The task was to find the share of Al replaced by In at which the transverse speed of sound of ScAl3O6 (R3) reached 4.922 km/s, within 0.200 km/s. This was answered with calculations using PBEsol in GPAW 26.7.0. The available settings were 0, 33.3, 66.7 and 100 %, and no runs were made at other values.

The first run, at 66.7 %, gave 3.832 km/s. Because the value was too low and one run could not tell the direction, the next run was placed at 0 %. It gave 5.504 km/s. Drawing a straight line through the last two results gave about 23 % for the target. The run at 33.3 %, the nearest possible setting, gave 4.444 km/s. The target of 4.922 km/s lay between the results for 0 % and 33.3 %, but neither came within the tolerance. The closest was 33.3 %, with 4.444 km/s. A straight line between the two results reached the target at about 18 %.